## Tuning the volume per atom of Si2SnPb5 (P3m1) by pressure

The question is which pressure gives Si2SnPb5 (P3m1) a volume per atom of 34.44 Å³, within 0.20 Å³. It was answered by calculations with PET-MAD-S 1.6 in UPET 0.3.1. Bear in mind that we can only look at 0, 1.5, 3 and 6 GPa, since those are the settings for which runs can be done here.

Starting from 0 GPa, the first result is 34.96 Å³.

The value so far is too high. Since pressure lowers the volume per atom, the next setting to try is 1.5 GPa, which gives 33.73 Å³.

No setting reaches the target within the tolerance. The target of 34.44 Å³ lies between the results for 0 GPa and 1.5 GPa, which are neighbours, but neither is close enough. The nearer one is 0 GPa, with 34.96 Å³. A straight line between the two results would hit the target at about 0.6 GPa.